## Identifying a crystal with the target ionisation energy among films with (010) faces

To find an ionisation energy of 4.65 eV within 0.06 eV among 9 films with (010) faces, candidates are calculated one at a time with LDA in SIESTA 5.4.2. The structures had been relaxed with PBE before these calculations.

Earlier calculations give the following values of band gap for the candidates.

\begin{tabular}{lrrr}
\hline
candidate & crystal structure & film & band gap (eV) \\
\hline
Si5Ge(010) & Imm2 & 11.7 Å, H-capped & 0.9 \\
YScN2(010) & C2/m & 8.3 Å & 0.3 \\
AlGaInAs3(010) & Imm2 & 8.3 Å & 1.1 \\
ZrTiPb2O6(010) & Amm2 & 12.0 Å & 2.4 \\
ZrHfO4(010) & P2\_1/m & 7.2 Å & 3.5 \\
Li2AlGaO4(010) & C2/m & 4.3 Å & 1.9 \\
Y2O3(010) & Pbcn & 5.8 Å & 2.7 \\
ZrO2(010) & Pca2\_1 & 15.3 Å & 3.2 \\
K2TaAgS4(010) & Fddd & 6.8 Å & 2.3 \\
\hline
\end{tabular}

Since earlier results for films with (010) faces show that a larger band gap mostly goes with a higher ionisation energy, the choice follows this trend.

ZrO2(010) comes first and gives 7.13 eV. The value exceeds the target, so AlGaInAs3(010), with a smaller band gap of 1.1 eV, comes next and gives 5.17 eV. The straight line through the last two results reaches the target near a band gap of 0.5 eV. The nearest candidate left is YScN2(010) (0.3 eV), with 2.90 eV. A straight line through the last two points gives a band gap of about 0.9 eV. We take Si5Ge(010), whose band gap of 0.9 eV is nearest among those left, and obtain 4.68 eV. This result is within tolerance of the target, so this is the crystal sought.